Which biaxial strain in the (10-10) plane brings the mean nearest-neighbour distance of Hf4TaC5 (R-3m) to 2.2781 Å, within 0.0006 Å, can be answered with PET-OMAD-S calculations in UPET 0.3.1, and that is what was done here. The choice is restricted to -1, 0, +1 and +2 %, since those are the only settings at which runs can be made.

The search begins at 0 %, which gives 2.2756 Å. At this point the result is too low. We know that stretching a crystal usually moves its atoms apart, so the search moves to +1 %, and that run gives 2.2766 Å.

A straight line through the last two runs reaches the target at about +2.5 %. The nearest available setting is +2 %, which gives 2.2780 Å. The result is within the tolerance, which ends the search after three runs.